# The effective electron mass of crystals of three elements and the search for a target value

We look among 13 crystals of three elements for one with an effective electron mass of 0.298 mₑ, within 0.020 mₑ. The effective electron mass is calculated with PBEsol in GPAW, one candidate after another. Earlier calculations provide the band gap of every candidate. These values are collected in the following table.

| candidate | structure | band gap (eV) |
|---|---|---|
| Al4As3P | Pmm2 | 1.191 |
| BaSeS3 | P2_1/m | 0.800 |
| MgGa2Se4 | I-42m | 1.114 |
| Ga2CdS4 | Cccm | 0.755 |
| Ge3SnF8 | C2 | 3.554 |
| NaLiSe | P4/nmm | 2.440 |
| TiHgO3 | Imma | 1.355 |
| Rb4Au6S5 | P31m | 2.148 |
| CsBiS2 | R-3m | 1.182 |
| HfSn2O6 | P-3m1 | 1.535 |
| NaAg3I4 | P-43m | 1.686 |
| KLi2Sb | Heusler | 1.464 |
| Li7TaAs4 | C2/c | 1.543 |

To guide the choice, we rely on earlier results for crystals of three elements: in these, a larger band gap is mostly found together with a larger effective electron mass. We begin with TiHgO3, whose effective electron mass comes out at 0.408 mₑ. To bring the value down, the next candidate is MgGa2Se4, with a smaller band gap, namely 1.114 eV. Its result is 0.131 mₑ. Drawing a straight line through the last two results, we expect the target near a band gap of 1.259 eV. The closest remaining candidate is Al4As3P (1.191 eV), which yields 0.297 mₑ. With this value inside the tolerance, the search is complete after three runs, and this crystal is the one sought.